**Choice of the biaxial strain in the (001) plane for a given effective hole mass of Tl3GeF7 (P4/mbm)**

The aim is to find the biaxial strain in the (001) plane at which Tl3GeF7 (P4/mbm) has an effective hole mass of 1.15 mₑ, to within 0.01 mₑ. Calculations use r2SCAN in VASP. Runs are possible only at -1.6, -0.8, 0, +0.8 and +1.6 %.

The first run, at +0.8 %, gives 1.19 mₑ. The value is above the target. To find the direction, we run at -0.8 % and get 1.14 mₑ. This value is within the tolerance of the target. The search took two runs in total.